# ZrN (rock salt): adjusting the thickness of a film with (110) faces to set the surface energy

To find the thickness of a film with (110) faces at which ZrN (rock salt) has a surface energy of 2.968 J/m² (within 0.004 J/m²), I ran PBEsol calculations in GPAW. Only 4.8, 6.4, 8 and 9.6 Å are available as settings for the runs.

At 9.6 Å, the first calculation gives 2.849 J/m². The first result, taken at the outermost setting, was under the target. The search can only move one way from there, so 6.4 Å followed, giving 2.969 J/m². That result is within the tolerance of the target, which ends the search.